The aim is to find, by calculation with rev-vdW-DF2 in VASP 6.6.1, the pressure for which the effective electron mass of AsI3 (R-3) equals 0.419 mₑ within 0.005 mₑ. Calculations are available at 0, 0.5, 1 and 1.5 GPa and at no other settings.

The search opens with a run at 0 GPa, which gives 0.463 mₑ. Too high a value from the first run, made at the end of the available range, leaves only one direction open. The next run therefore uses 0.5 GPa and gives 0.422 mₑ. With this result inside the tolerance, the search stops here, having taken two runs.